Question: which of 10 crystals of space group R3m that contain selenium reaches a minimum direct gap of 0.391 eV, to within 0.050 eV? Candidates are run one after another with r2SCAN+D4 in VASP 6.6.1.

The mean nearest-neighbour distance of every candidate is already known from earlier calculations:

```
candidate    mean nearest-neighbour distance (Å)
Sb2Te2Se                                  2.9524
ZnCdSe2                                   2.4945
BiSbTe2Se                                 3.0162
Sb2TeSe2                                  2.9039
Zn4CdSe2S3                                2.3738
Ga2SeS                                    2.3933
Mg4CdSe2S3                                2.4781
Zn2Cd2Te3Se                               2.6167
Sb2TeSeS                                  2.8554
InSbSe3                                   2.7594
```

The choice is guided by earlier results for crystals of space group R3m that contain selenium, where the minimum direct gap is mostly smaller when the mean nearest-neighbour distance is larger.

A first calculation for Sb2Te2Se gives a minimum direct gap of 0.550 eV. Since that is too high, we pick BiSbTe2Se, whose mean nearest-neighbour distance is larger at 3.0162 Å. Its result is 0.394 eV. So this is the crystal we were looking for.